# Searching crystals that contain zinc for a target shear modulus

One at a time, 12 crystals that contain zinc are calculated with Stillinger-Weber in LAMMPS 22 Jul 2025 until one gives a shear modulus of 28 GPa within 1 GPa. The table below lists the mean nearest-neighbour distance of each candidate, known from earlier calculations.

| candidate | mean nearest-neighbour distance (Å) |
|---|---|
| Zn2HgTe2Se (I-4m2) | 2.5918 |
| ZnCdHg4Te6 (Cm) | 2.7340 |
| Zn4TeSe2S (P1) | 2.4356 |
| Zn2TeS (R3m) | 2.4401 |
| Zn3CdTe2Se2 (P3m1) | 2.5518 |
| ZnCd5SeS5 (P2) | 2.4749 |
| Zn6Cd2SeS7 (P3m1) | 2.3676 |
| Zn7Se2S5 (I-4m2) | 2.3681 |
| Zn4Cd2Te2SeS3 (Cm) | 2.4628 |
| ZnCd5Se4S2 (R3) | 2.4978 |
| Zn4CdTe4Se (R3m) | 2.6027 |
| Zn2Cd3HgS6 (Cm) | 2.4195 |

Earlier results for crystals that contain zinc indicate that those with a larger mean nearest-neighbour distance mostly have a lower shear modulus, which is used to guide the search.

The calculation for Zn4CdTe4Se comes first and returns 22 GPa. A smaller mean nearest-neighbour distance is needed, and ZnCd5Se4S2 (2.4978 Å) is calculated next, returning 34 GPa. The linear estimate for mean nearest-neighbour distance is about 2.5503 Å. Of the remaining candidates, Zn3CdTe2Se2 (2.5518 Å) is nearest and returns 28 GPa. Since this agrees with the target of 28 GPa, the search ends with this crystal.